Tuning the shear modulus of NaRhO2 (R-3m) by share of Na replaced by Li

This search looks for the share of Na replaced by Li at which NaRhO2 (R-3m) has a shear modulus of 66 GPa, within 1 GPa. Each run uses PBEsol in VASP 6.6.1. Runs are available only at 0, 33.3, 66.7 and 100 %.

The first setting is 66.7 %. It gives 59 GPa. The value is below the target. The direction is not yet known. A second run at 100 % gives 52 GPa. A linear estimate from the last two runs puts the target near 33 %. The closest setting is 33.3 %, which gives 65 GPa. This value lies close enough to the target of 66 GPa. The search is complete.